## Which of the crystals that contain cobalt comes closest to a target maximum atomic spin moment?

Which of 10 crystals that contain cobalt has a maximum atomic spin moment of 0.68 μB, within 0.10 μB? The maximum atomic spin moment is calculated with PBE in VASP 6.6.1, one candidate at a time.

The table below lists the volume per atom for each candidate, taken from earlier calculations.

| candidate | volume per atom (Å³) |
|---|---|
| V7Co6B2C6 (P6/m) | 9.72 |
| MnCoNiGe (F-43m) | 12.10 |
| HfCoNiSi2 (C2) | 13.49 |
| Co7Hg5C3 (Pmma) | 13.20 |
| Ti4Co2Ge5 (Ibam) | 14.72 |
| CrGa5Fe4Co10 (R-3m) | 11.69 |
| Fe14CoNi (Cmmm) | 11.54 |
| La4InCo2Ge4 (C2/m) | 22.89 |
| Nb3Co3C (Fd-3m) | 13.05 |
| Ta4Co2C (Fd-3m) | 14.14 |

Earlier calculations on crystals that contain cobalt show that the maximum atomic spin moment mostly decreases as the volume per atom increases. This rule, which we apply only to crystals that contain cobalt, guides the choice. Starting with V7Co6B2C6, we find a maximum atomic spin moment of 2.07 μB. Since the value is too high, we look for a larger volume per atom. Ta4Co2C, at 14.14 Å³, gives 0.65 μB. This crystal meets the requirement, and we stop here after two runs.